### Biaxial strain in the (11-20) plane required for a given maximum zone-centre phonon frequency without LO shift of GaAlN2 (P3m1)

Calculations with PBEsol, carried out in VASP 6.6.1, are used to find the biaxial strain in the (11-20) plane that brings the maximum zone-centre phonon frequency without LO shift of GaAlN2 (P3m1) to 713.9 cm⁻¹, within 2.0 cm⁻¹. Of all possible settings, only -1, 0, +1 and +2 % are covered by calculations.

The first run, at 0 %, gives 699.7 cm⁻¹. This is too low. A single run does not show which way to go, so a second run is made at +1 %. It gives 684.5 cm⁻¹. Drawing a straight line through the two latest results puts the target near -0.9 %. At -1 %, the nearest setting, the result is 713.9 cm⁻¹. With that, the result lies within the tolerance, and the search stops after three runs.